Search among crystals of space group P3m1 for a crystal with a given effective hole mass

We search 12 crystals of space group P3m1 for an effective hole mass of 0.304 mₑ, within 0.030 mₑ, with one PBE calculation in FLEUR per candidate. Previously calculated band gaps of the candidates are given in the table below.

\begin{tabular}{lr}
\hline
candidate & band gap (eV) \\
\hline
ZnPbSeS & 1.0 \\
Zn3PbTe4 & 0.8 \\
ZnPbS2 & 0.9 \\
Cd2HgS3 & 0.4 \\
Zn3Te2Se & 0.6 \\
ZrHfGeO6 & 2.0 \\
Al4As3P & 1.7 \\
InAgPCl & 0.8 \\
ZnPbTeSe & 0.7 \\
LuYO3 & 4.2 \\
Zn2Cd2SeS3 & 1.1 \\
Mg3Se2S & 2.6 \\
\hline
\end{tabular}

Earlier results for crystals of space group P3m1 show that those with a larger band gap mostly have a larger effective hole mass, which guides the choice.

1. We start with InAgPCl, whose effective hole mass comes out as 0.200 mₑ.
2. The value falls short of the target, so Zn2Cd2SeS3, with a larger band gap of 1.1 eV, comes next and gives 0.321 mₑ.

This is the crystal sought, and the search ends.